The aim here is to find the strain along [010] under uniaxial stress at which Nb2PdSe3S3 (Cm) has a density of 5.851 g/cm³, within 0.006 g/cm³. The density was calculated with PBE+D3(BJ) in VASP. Runs could be performed only at -1.6, -0.8, 0, +0.8 and +1.6 %.

The search begins at 0 %, with a result of 5.819 g/cm³. At this point the value is too low. It is known that stretching a crystal usually lowers its density. Following this, we chose −1.6 %, which gives 5.876 g/cm³. The linear estimate based on the last two runs is about −0.90 %. At −0.8 %, the nearest setting available, the result is 5.848 g/cm³. That result lies within the tolerance, so the search stops after three runs.